## Finding the biaxial strain in the (001) plane that gives GeO2 (rutile) the wanted strain normal to the plane

At what biaxial strain in the (001) plane does the strain normal to the plane of GeO2 (rutile) come to -0.51 %, within 0.10 %? This is settled by calculations with SIESTA using revPBE+D3. In practice this question can only be addressed at -2, -1, +1 and +2 %, since these are the only settings at which runs are possible.

The opening run is made at -1 % and returns 0.61 %. The result so far was too high, and since a crystal that is stretched in a plane usually gets thinner across it, the next run used +2 %, which gave -1.09 %. On a linear estimate the target lies at about +1.0 %, and at +1 %, the nearest setting available, one obtains -0.54 %. Since this meets the target of -0.51 % within the tolerance, the search ended here, having required three runs in all.

For reference, the table below lists every run discussed so far, arranged in the sequence in which it was performed.

| strain (%) | normal strain (%) |
|---|---|
| -1 | 0.61 |
| 2 | -1.09 |
| 1 | -0.54 |